We sought which of 15 crystals of two elements has a mean nearest-neighbour distance of 1.84 Å, within 0.02 Å, calculating the mean nearest-neighbour distance one candidate at a time with Tersoff in LAMMPS 22 Jul 2025.

The following table lists the mean atomic mass, already known, for each of the candidates.

| candidate | structure | mean atomic mass (u) |
|---|---|---|
| SiGe | Pmma | 50 |
| Si9C | I-4 | 26 |
| Si5Ge3 | P3m1 | 45 |
| Si3Ge | Cm | 39 |
| Si5C3 | Cm | 22 |
| Si7Ge | P-43m | 34 |
| Si5Ge | C2/m | 36 |
| SiC | R-3m | 20 |
| Si5C | P-6m2 | 25 |
| Si11Ge | C2 | 32 |
| Si7C5 | P3m1 | 21 |
| GaAs | zinc blende | 72 |
| SiGe | C2/c | 50 |
| Si7Ge9 | Pm | 53 |
| Si2Ge3 | R-3m | 55 |

Since earlier results for crystals of two elements show that a higher mean atomic mass mostly goes with a larger mean nearest-neighbour distance, the candidates are chosen with this in mind.

Calculated first, Si11Ge has a mean nearest-neighbour distance of 2.36 Å. As the result is too high, SiC was taken next because of its lower mean atomic mass, 20 u, and it gives 1.70 Å. On a linear estimate, the target should be met at a mean atomic mass near 23 u. Si5C3, with a mean atomic mass of 22 u, is the nearest of the remaining crystals and gives 1.84 Å. This crystal is therefore the one that was looked for, and the search ends after three runs.